This experiment searches 15 crystals of space group P-4m2 for a band gap of 3.53 eV, with a tolerance of 0.09 eV. The band gap of each candidate is obtained separately with LDA in GPAW. The crystal structures had been relaxed beforehand with PBEsol. Known mean atomic mass of the candidates:

```
candidate,mean atomic mass (u)
Sn2NCl,71.7
ZrHf3S8,73.6
Be2SeS,32.3
Ge2SnPb,117.8
Zr2HfGeO8,46.8
NbGe2Sn,89.2
Zn3CdTe4,102.4
HfTiNi2Si2,66.7
YTaO4,55.6
Tl2Ge2Br3Cl3,90.0
ScGaN2,35.7
GaAlP2,39.7
Ga2AsP,61.3
Si3C,24.1
LuNbO4,55.3
```

Among crystals of space group P-4m2, earlier calculations indicate that a higher mean atomic mass usually goes with a smaller band gap, and the search is guided accordingly.

The search starts with NbGe2Sn, which gives 0.00 eV. The result falls short of the target. The next candidate therefore has a lower mean atomic mass: Be2SeS (32.3 u), which gives 3.48 eV. This crystal is therefore the one sought, and no further candidates are examined.